To pin down the biaxial strain in the (010) plane at which Si2N2O (Cmc2_1) had a mean nearest-neighbour distance of 1.664 Å, within 0.001 Å, a series of PBEsol runs was made in VASP. Only a fixed set of settings was available for the simulations: -1.2, 0, +1.2 and +2.4 %.

A first calculation at +1.2 % yielded 1.678 Å.

With the current value too high, the search drew on a basic fact: stretching a crystal usually moves its atoms apart. Following it, the next run was made at -1.2 % and gave 1.664 Å. That was close enough to 1.664 Å, and the search ended after two runs.